MgZn2Se3 (Imm2), band gap. Want 2.59 eV, within 0.01 eV. Will scan strain along [001] under uniaxial stress. HSE06@PBE calculations in GPAW 26.7.0. Note on geometry. Relaxed earlier with r2SCAN, a different method. Settings are limited to 0, +1.5, +3 and +4.5 %. Other values cannot be run.

Run 1, at +4.5 %, gives 2.53 eV.

The first run used the setting at one end of the range. Its value was too low. Only settings on one side are left, so +1.5 % is next. It gives 2.63 eV.

A line through the last two points hits the target near +2.7 %. Closest option is +3 %. Got 2.59 eV.

This meets the target of 2.59 eV. Done after three runs.